The thickness of a film with (110) faces at which GaP (zinc blende) reaches a given ionisation energy

Let us ask at what thickness of a film with (110) faces the ionisation energy of GaP (zinc blende) equals 5.334 eV, allowing a tolerance of 0.003 eV. The answer comes from calculations with PBEsol, made in Quantum ESPRESSO 7.5. A word on the structures: they were relaxed with PBE before the calculations reported here. Only a discrete set of settings can be examined here, namely 5.8, 7.8, 9.7 and 11.7 Å.

The search starts at 5.8 Å, where the calculation gives 5.437 eV. A value that is too high at the very edge of the range leaves only one side to search. Of the settings on that side, 9.7 Å comes next. It gives 5.342 eV. The direction was right but the distance too small. The next run, at 11.7 Å, gives 5.335 eV. This is close enough to the target, and no further run is needed.